What we set out to find was the pressure that brought the density of Y2GaInO6 (P-6m2) to 6.157 g/cm³ within 0.020 g/cm³, using PBEsol calculations in VASP. Only the settings 0, 4, 8, 12 and 16 GPa are admissible for the calculations.

We opened with a run at 0 GPa. It returned 5.776 g/cm³. Since pressure raises the density, and our value was too low, we went to 4 GPa next. It came out at 5.912 g/cm³. A straight line through the last two runs reached the target at about 11.2 GPa. The nearest setting available was 12 GPa, and it gave 6.159 g/cm³. That was within the tolerance, so we stopped there.